We want to find the share of S replaced by Te at which the mean nearest-neighbour distance of HfSnSe2S2 (C2) comes to 2.44 Å, to within 0.01 Å, using r2SCAN calculations in VASP. Only the settings 0, 25, 50, 75 and 100 % are available for runs.

The search begins at 50 %, with a result of 2.50 Å.

That is too high, and one run does not tell us which way to go, so we made a second run at 100 %. It gives 2.60 Å.

A linear estimate from the two most recent runs gives about 20 %. The nearest available setting is 25 %, which yields 2.47 Å.

From a linear estimate through the last two points, the target lies near 8 %. We ran the closest available setting, 0 %, and obtained 2.44 Å.

This lies close enough to the target value of 2.44 Å, so no further runs are needed.